# Volume per atom of ZnCd3S4 (Cm) as a function of strain along [100] under uniaxial stress

Calculations with r2SCAN, carried out in VASP, are used to find the strain along [100] under uniaxial stress that brings the volume per atom of ZnCd3S4 (Cm) to 24.05 Å³, within 0.02 Å³. Of all possible settings, only -2.4, -1.2, 0, +1.2 and +2.4 % are covered by calculations.

Starting at +1.2 % yields 23.96 Å³.

It is known that stretching a crystal usually gives it more volume. With the current value too low, the next run uses +2.4 % and yields 24.04 Å³.

With that, the result lies within the tolerance, and the search stops after two runs.